The aim is to find the pressure at which the density of ZrTi2Pb3O9 (Cmmm) comes to 8.17 g/cm³, within 0.01 g/cm³. Calculations with r2SCAN in VASP are used for this. Runs can be carried out at the following settings only: 0, 1.5, 3 and 4.5 GPa.

Starting at 4.5 GPa, the result is 8.31 g/cm³. As pressure raises the density, and the present result is too high, the setting 1.5 GPa lies on the appropriate side. Its run gives 8.18 g/cm³. This agrees with the target of 8.17 g/cm³ within the tolerance. The search stops.